## Determination of the biaxial strain in its plane at which PtSnSe2S2 (single layer) attains a prescribed minimum direct gap

For PtSnSe2S2 (single layer), the biaxial strain in its plane is sought at which the minimum direct gap equals 1.283 eV within a tolerance of 0.003 eV. The calculations are done with PBEsol in VASP. A run may be performed at each of the settings 0, +1.5, +3 and +4.5 %, but at no other setting.

Starting at 0 %, the calculation gives 1.196 eV.

The first run, at the extreme setting, gave a value that was too low, which leaves only one direction open. The run at +3 % comes next and yields 1.278 eV.

The result moved toward the target without reaching it, so +4.5 %, further on, is tried next. The result is 1.291 eV.

Since +3 % and +4.5 % are adjacent settings whose results enclose the target of 1.283 eV, and neither lies within the tolerance, no suitable setting exists. The best available is +3 %, giving 1.278 eV. A linear estimate between the two results puts the target at about +3.6 %.

A complete list of the runs, given in the order in which they were performed, is provided in the table below.

```json
[
  {"strain (%)": 0, "minimum direct gap (eV)": 1.196},
  {"strain (%)": 3, "minimum direct gap (eV)": 1.278},
  {"strain (%)": 4.5, "minimum direct gap (eV)": 1.291}
]
```